The aim here is to find which of 11 crystals of three elements has a band gap of 1.287 eV within 0.200 eV, calculating the band gap with PBE0 in PySCF for one candidate at a time. Each structure entered these calculations after a prior relaxation with PBEsol. For every candidate, the table below gives the mean atomic mass, which was known beforehand.

```
candidate                  mean atomic mass (u)
In2AsP (Pmn2_1)                           83.88
CsK3Br4 (Pm-3m)                           71.23
BaTiO3 (Amm2)                             46.64
InCuSe2 (I-42d)                           84.08
SnPb3Se4 (Pm-3m)                         132.02
ScBN2 (P3m1)                              20.95
Cd4Te3Se (P-43m)                         113.93
NbCu3S4 (P-43m)                           51.47
CsGeI3 (cubic perovskite)                117.25
Au2ICl (P3m1)                            139.07
Hg2TeSe (P3m1)                           151.94
```

For crystals of three elements, previous results indicate that the band gap is mostly smaller when the mean atomic mass is higher, and the search made use of this.

Starting with InCuSe2, the calculation yields 1.052 eV. The value is too low, which points to a crystal with a lower mean atomic mass, and In2AsP, whose mean atomic mass is 83.88 u, yields 1.358 eV. This crystal meets the target within the tolerance and ends the search.